This part of the data set records a search for the pressure that brings the maximum atomic spin moment of ThFe2 (cubic Laves) to 2.355 μB, to within 0.010 μB, using calculations with r2SCAN in VASP 6.6.1. Calculations in this data set can be run only at 0, 3, 6, 9 and 12 GPa, and no intermediate settings are available.

A first calculation at 0 GPa returns 2.465 μB.

The search began at one end of the settings, where the result turned out too high. Only one direction was left open after that, and the following run, at 6 GPa, gave 2.315 μB.

According to a linear estimate based on the last two runs, the target is reached at about 4.4 GPa. The nearest available setting is 3 GPa, where the result is 2.382 μB.

Between the neighbouring settings 3 GPa and 6 GPa the result passes the target of 2.355 μB, but neither of them lands within the tolerance, and no setting satisfies the search. The nearest result belongs to 3 GPa, with 2.382 μB. Interpolating linearly between the two gives an estimate of about 4.2 GPa.